### Locating a chosen band gap among crystals of space group P31m

Which of 8 crystals of space group P31m has a band gap of 2.17 eV, within 0.07 eV? To find out, the band gap is calculated with PBE0@PBE in GPAW for one candidate at a time. Relaxation of the crystal structures had been carried out with PBEsol before the present calculations.

The table below lists the mean atomic mass of each candidate, which is already known.

\begin{tabular}{lr}
\hline
candidate & mean atomic mass (u) \\
\hline
Cd6Te5S & 112.0 \\
SiSn5C6 & 57.8 \\
Si5PbC6 & 35.0 \\
Al6Sb5As & 70.5 \\
AlGa2In3N6 & 49.6 \\
K3Nb3B2O12 & 30.5 \\
Si5GeC6 & 23.8 \\
Si5SnC6 & 27.6 \\
\hline
\end{tabular}

Earlier results for crystals of space group P31m show that those with a higher mean atomic mass mostly have a smaller band gap. This trend guides the choice of candidates.

The search starts with K3Nb3B2O12. Its band gap is 5.00 eV.

The result lies above the target. The next candidate therefore has a higher mean atomic mass, namely Cd6Te5S at 112.0 u, and gives 2.13 eV.

With this result inside the tolerance, the search among the crystals stops here.